We search 10 crystals of space group Imm2 that contain phosphorus for one with an estimated Vickers hardness of 6.5 GPa, within 0.1 GPa. Each candidate is calculated in turn with PET-MAD-S 1.6 in UPET. For each candidate the formation energy is already known from earlier calculations:

| candidate | formation energy (eV/atom) |
|---|---|
| In5SbP4 | -0.320 |
| Ga3SbAsP | -0.354 |
| In5SbAs2P2 | -0.327 |
| Al5As2P3 | -0.683 |
| Al2Ga2InP5 | -0.565 |
| Al2Ga3Sb3P2 | -0.320 |
| GaIn2P3 | -0.409 |
| In3AsP2 | -0.376 |
| Ga3As2P | -0.464 |
| Al2In6Sb2As5P | -0.363 |

Earlier work on crystals of space group Imm2 that contain phosphorus shows that their estimated Vickers hardnesses mostly fall as their formation energies grow, so the formation energy of a candidate is a fair guide to its estimated Vickers hardness.

For Al2In6Sb2As5P, the first candidate, the estimated Vickers hardness is 3.9 GPa. The result is below the target. Next is Al5As2P3, with a lower formation energy of -0.683 eV/atom, which gives 6.7 GPa. This is too high, so we go to a crystal with a higher formation energy: Al2Ga2InP5, whose formation energy is -0.565 eV/atom. It gives 6.7 GPa. Since the value is too high, we move to Ga3As2P, which has a higher formation energy (-0.464 eV/atom). The result is 6.5 GPa. This is the crystal we were after, which ends the search after four runs.